### The pressure at which NaHg (Cmcm) reaches a chosen lattice parameter a

We look for the pressure that brings the lattice parameter a of NaHg (Cmcm) to 6.77 Å, allowing a deviation of 0.04 Å. The runs are PBEsol calculations carried out in VASP 6.6.1. Here the available settings are 0, 1, 2, 3 and 4 GPa, and results exist for no others.

At 0 GPa, the first run gives a value of 7.15 Å. As the value we have is too high, we use the fact that pressure usually shortens the lattice parameters to decide where to go next. This points to 1 GPa, for which the calculation gives 6.75 Å. The search is finished after two runs, since 6.75 Å at 1 GPa meets the target of 6.77 Å. Interpolating between the runs, we estimate that a value of exactly 6.77 Å would lie at about 0.95 GPa.